At which thickness of a film with (001) faces does the band gap of MgO (rock salt) reach 4.735 eV, within 0.004 eV? Calculations with HSE03 in VASP answer this. All calculations used structures relaxed earlier with PBEsol. The settings open to calculation are 6.3, 8.4, 10.5 and 12.6 Å, and no others.

First run at 12.6 Å: 4.744 eV.

Run one, at the limit of the range, gave too high a value, which leaves the settings on one side. Of these, 10.5 Å is next and yields 4.733 eV. That is close enough to the target, so the search stops here.